At what pressure does the width of the top valence band of Cs2AgBiBr6 (Fm-3m) equal 1.11 eV to within 0.05 eV? This is determined by r2SCAN calculations in the unnamed plane-wave code. Runs can be performed at -2, -1, 0, 1.8, 4.2, 9, 18, 30 and 45 GPa, and at no other setting.

Starting at 0 GPa, the result is 1.24 eV. The value is above the target. To find which way the setting must move, a second run is made at 4.2 GPa, which gives 1.65 eV.

The linear estimate based on the last two runs is −1.3 GPa. At −1 GPa, the nearest setting available, the result is 1.11 eV. With this result the target of 1.11 eV is reached within the tolerance, and the search stops.